The task: among 10 crystals of 5 elements, find one with a band gap of 2.667 eV, give or take 0.100 eV. Each candidate is calculated separately with PBE, using CP2K 2026.2. We start from the formation energy of the candidates, which earlier calculations provide:

```
candidate      structure  formation energy (eV/atom)
Sr2CaGa3Si3H3         R3                     −0.3929
Mg4Si2GeSnN8          P1                     −0.7533
Sr3HfTiSnO9         Amm2                     −2.8732
TaNbW2S5O3            Cm                     −1.1678
Ti2WMoSe2S2         P3m1                     −0.6128
Ni2PdPtRu2Si3       Amm2                     −0.5068
HfW2SnN4O4            Cm                     −1.3237
ZrHf2Si2GeN8          C2                     −1.1233
LaYTaNbO8             C2                     −3.2067
CsRbTi4P2C2         I4mm                     −0.4629
```

This trend holds for crystals of 5 elements in earlier results: a higher formation energy mostly comes with a smaller band gap. It helps us decide which candidate to try. The first candidate is CsRbTi4P2C2. Its band gap comes out as 0.000 eV. Being below the target, the result points to a lower formation energy. For Sr3HfTiSnO9 (formation energy −2.8732 eV/atom), the calculation gave 2.704 eV. This crystal fits the target, and the search is done.